Matching a required formation energy within a set of crystals that contain tungsten

Which of 8 crystals that contain tungsten has a formation energy of -1.7753 eV/atom, within 0.0400 eV/atom? This was determined by calculating the formation energy of one candidate at a time in SIESTA with optB88-vdW. The known values of mean atomic mass for all candidates are given in the following table.

```
candidate           mean atomic mass (u)
TaNb2W3C5 (Cm)                     88.94
WMo3S8 (P-6m2)                     60.68
WMoN2 (P-3m1)                      76.95
HfNbW4C6 (P3m1)                    89.90
WMoSi2Ge2 (P4/mmm)                 80.20
TaWMoP3 (Amm2)                     92.28
WMoS4 (P-6m2)                      68.01
WSnO5 (I4mm)                       54.65
```

Earlier results for crystals that contain tungsten indicate that those with a higher mean atomic mass mostly have a higher formation energy, and the choice was guided by this. The search begins with TaWMoP3. Its formation energy comes out as -0.6228 eV/atom. To bring the result down, WMoS4 was tried, having a lower mean atomic mass of 68.01 u. It gives -1.1816 eV/atom. Too high a value is obtained, so the search moves to a lower mean atomic mass. WSnO5, at 54.65 u, gives -1.7741 eV/atom. With the target of -1.7753 eV/atom matched within tolerance, the search ends at this crystal after three runs.